# A target volume per atom among crystals that contain tin

Goal: a volume per atom of 18.633 Å³ (tolerance 0.500 Å³) among 12 crystals that contain tin. Method: PET-OMAD-S in UPET, one candidate per run.

For every candidate, the mean atomic mass was known beforehand. It is listed below.

| candidate | structure | mean atomic mass (u) |
|---|---|---|
| SiGeSn2N4 | Pmc2_1 | 49.3 |
| SnGeSiC | P3m1 | 57.9 |
| SnS | Pnma | 75.4 |
| CdSnAsN | R3m | 80.0 |
| SrCaSn2O6 | P4/mmm | 46.1 |
| CuSn4As3 | P-6m2 | 95.4 |
| Si10SnC | C222 | 34.3 |
| SnO2 | rutile | 50.2 |
| NaSnAs | P6_3mc | 72.2 |
| Si3Sn3N8 | Pm | 39.5 |
| LiAuSn2 | P-3m1 | 110.3 |
| Ba2Ge5Sn | Amm2 | 94.6 |

Among crystals that contain tin, earlier results indicate that a higher mean atomic mass usually comes with a larger volume per atom. This tells me which candidate to try.

I began with SnO2, whose volume per atom I calculated as 12.180 Å³. The result is below the target. Next came SnS, with a higher mean atomic mass of 75.4 u, which gave 23.230 Å³. The two latest results, joined by a straight line, point to a mean atomic mass of roughly 64.9 u. I chose SnGeSiC, whose mean atomic mass of 57.9 u is closest, and got 18.312 Å³. That matches the target of 18.633 Å³ within the tolerance, so this is the crystal I was after.